The strain normal to the plane of KSnAs (P6_3mc) as a function of biaxial strain in the (10-10) plane

The target is a strain normal to the plane of 1.19 % for KSnAs (P6_3mc), within 0.10 %. We calculate with PBEsol in VASP to locate the biaxial strain in the (10-10) plane that gives it. Runs are available at -2, -1, +1 and +2 % and at no other setting.

Our first run uses +1 % and returns -0.59 %. With the value too low, the study turns to the side that the physics favours, because a crystal that is stretched in a plane usually gets thinner across it. It runs -2 % and obtains 1.24 %. With this the search reaches 1.19 % within the tolerance and stops. Interpolating between the runs, we expect exactly 1.19 % at about -1.92 %.